Adjusting the strain along [010] under uniaxial stress to reach a wanted density of states near the Fermi level in TiW (Cmmm)

Our target is a density of states near the Fermi level of 1.28 states/eV per atom for TiW (Cmmm), with a tolerance of 0.01 states/eV per atom. The quantity to vary is the strain along [010] under uniaxial stress. Calculations are done with WC in Elk 10.4.9. The geometries used here come from an earlier relaxation with PBEsol. The calculations are limited to the settings -3, -1.5, 0, +1.5 and +3 %.

Start with a run at 0 %. This gives 1.35 states/eV per atom.

The value exceeds the target. We do not yet know the direction of change, so a second run is made at +3 %. The result is 1.29 states/eV per atom. The tolerance is met. The search took two runs.